I wanted to find out which of 9 crystals that contain lithium had an elastic constant C11 of 340 GPa, within 5 GPa. The candidates were calculated one at a time with PBEsol in the unnamed plane-wave code.

The table below lists the mean nearest-neighbour distance of each candidate, taken from earlier calculations.

| candidate | mean nearest-neighbour distance (Å) |
|---|---|
| LiInAuSn (F-43m) | 2.960 |
| LiIn2BiS2 (I-4m2) | 2.536 |
| LiCu2 (CdI2 type) | 2.525 |
| Li7NbO6 (R3) | 1.919 |
| LiGaS2 (I-42d) | 2.313 |
| Li4InAg2Bi (R3m) | 2.807 |
| Li2CuPS4 (I-4) | 2.182 |
| LiOsO3 (R-3c) | 1.910 |
| LiTaCu2Te4 (P-42m) | 2.603 |

For crystals that contain lithium, earlier results had shown that a larger mean nearest-neighbour distance mostly went with a lower elastic constant C11. The next candidate was chosen with this in mind.

I started with LiTaCu2Te4, which gave 55 GPa. Since the result was below the target, I moved to a smaller mean nearest-neighbour distance and took LiOsO3 (1.910 Å). This gave 337 GPa. This crystal was therefore the one sought, found after two runs.